Using MACE with MACE-MPA-0, runs for Al3CoAg2 (P3m1) at different values of strain along [1-100] under uniaxial stress are made until the volume per atom comes within 0.01 Å³ of 15.09 Å³. Of all possible settings, only -3, -2, -1 and 0 % can be used in a run.

A first run is made at 0 % and gives 15.23 Å³. Because stretching a crystal usually gives it more volume, a value that is too high means stepping toward -1 %. Result: 15.17 Å³.

Fitting a straight line to the last pair of runs points to about -2.3 %. At -2 %, the nearest setting on offer, the result is 15.13 Å³. From the last two runs, a linear estimate gives roughly -3.0 %. The closest setting that can be run is -3 %, and it yields 15.09 Å³. Close enough to 15.09 Å³. Done after four runs.